We want to find the biaxial strain in the (001) plane at which CoNiRuSi6 (Imm2) has a density of 5.158 g/cm³, give or take 0.005 g/cm³. To do so, we run calculations with PBE in VASP. The calculations can only be carried out at a fixed set of settings, namely -1, -0.5, 0, +0.5 and +1 %.

Starting at 0 %, the calculation returns 5.205 g/cm³.

With the current result too high, physics offers a clear hint: stretching a crystal usually lowers its density. Following that hint, the search moves to +1 %, which gives 5.159 g/cm³.

This result is within the tolerance, which brings the search to an end.